# Search among crystals of space group Amm2 for a given density

Among 13 crystals of space group Amm2, we search for one with a density of 4.080 g/cm³, within 0.200 g/cm³. Candidates are calculated one at a time with LDA in CP2K 2026.2. Each candidate's mean atomic mass is already available, as listed below.

| candidate | mean atomic mass (u) |
|---|---|
| GaIn3P4 | 67.26 |
| Si3Ge5 | 55.93 |
| Ca2CdSb | 78.58 |
| ZrMoH | 62.73 |
| Mg3ZnTeS3 | 45.26 |
| Y3BiSe2O4 | 69.76 |
| PbTiO3 | 60.61 |
| AlGa2InP4 | 50.64 |
| AlB3N4 | 14.43 |
| Al4AsP3 | 34.47 |
| Ti2VSi3 | 38.49 |
| Ga8As5P3 | 64.08 |
| Mg2Zn2TeS3 | 50.39 |

Among crystals of space group Amm2, a higher mean atomic mass has mostly gone with a higher density in earlier results. The search uses this as a guide. We start with Ca2CdSb, which gives 4.687 g/cm³. This is too high, so a crystal with a lower mean atomic mass is next: Y3BiSe2O4, at 69.76 u. It gives 6.839 g/cm³. Against the rule of thumb, Y3BiSe2O4 moved the result away from the target. The mean atomic mass is not all that counts, and the search goes on. Since the value exceeds the target, Mg3ZnTeS3 follows, with a lower mean atomic mass (45.26 u) and a result of 3.160 g/cm³. A straight line through the last two results puts the target at a mean atomic mass of about 51.39 u. Of those left, AlGa2InP4 comes nearest (50.64 u) and gives 3.998 g/cm³. This is within tolerance of the target, 4.080 g/cm³, so this crystal is the one sought. The search took four runs.